Selecting one of the crystals that contain bismuth by its band gap

The question is which of 9 crystals that contain bismuth reaches a band gap of 0.68 eV to within 0.03 eV. Candidates are calculated one after another with PBE+D3(BJ) in the unnamed code. The volume per atom of each candidate is known from earlier calculations and is listed below.

| candidate | volume per atom (Å³) |
|---|---|
| Sr2Si4Bi (P4/mmm) | 26.79 |
| Bi2Te3 (tetradymite) | 33.65 |
| SnBi2Te4 (R-3m) | 33.02 |
| BiTe (P-3m1) | 33.78 |
| Bi2Se3 (tetradymite) | 28.21 |
| InBi (P4/nmm) | 29.44 |
| BiH2 (CdI2 type) | 13.92 |
| Cs2AgBiBr6 (Fm-3m) | 36.12 |
| Bi7Sb (R3m) | 34.44 |

The choice is guided by earlier results for crystals that contain bismuth: in most of them, a larger volume per atom is accompanied by a larger band gap.

Bi2Se3 is calculated first, giving a band gap of 0.16 eV. The result falls short of the target. The next candidate therefore has a larger volume per atom: Cs2AgBiBr6 (36.12 Å³), which gives 1.25 eV. The last two results, taken on a straight line, point to a volume per atom of about 31.98 Å³. The next candidate is therefore SnBi2Te4 (33.02 Å³), giving 0.32 eV. A straight line through the last two results puts the target at a volume per atom of about 34.22 Å³. Of the remaining candidates, Bi7Sb (34.44 Å³) comes nearest, and it gives 0.68 eV. The crystal sought has thus been found, and the search is complete.